Which of 9 crystals that contain boron has a minimum optical phonon frequency of 41.9 cm⁻¹, within 8.0 cm⁻¹? Runs with PET-OMat-S in UPET 0.3.1 test one candidate at a time.

The candidates and their bulk modulus, as known from earlier calculations, are as follows.

\begin{tabular}{lr}
\hline
candidate & bulk modulus (GPa) \\
\hline
VB2 (P6/mmm) & 275.1 \\
Ga3BSbP3 (P3m1) & 73.8 \\
CrFeB4 (P-6m2) & 262.2 \\
Ga2BP3 (I-4m2) & 98.7 \\
LaLuIr6B4 (P6/mmm) & 242.3 \\
Al2BAs2P (P3m1) & 83.8 \\
GdCoAgB2 (I-4m2) & 144.6 \\
AlPd6BBi (P-6) & 134.7 \\
LaMgBN (P4/nmm) & 89.4 \\
\hline
\end{tabular}

Among crystals that contain boron, a higher bulk modulus mostly goes with a higher minimum optical phonon frequency, according to earlier results. We use this to choose the next candidate.

The search starts with VB2. Result: 457.4 cm⁻¹. This is too high. The next choice is Al2BAs2P, whose bulk modulus is lower, at 83.8 GPa. It gives 81.4 cm⁻¹. Above the target. Next candidate: Ga3BSbP3, with a lower bulk modulus of 73.8 GPa. Result: 40.4 cm⁻¹. It matches 41.9 cm⁻¹ within the tolerance. The search ends with this crystal.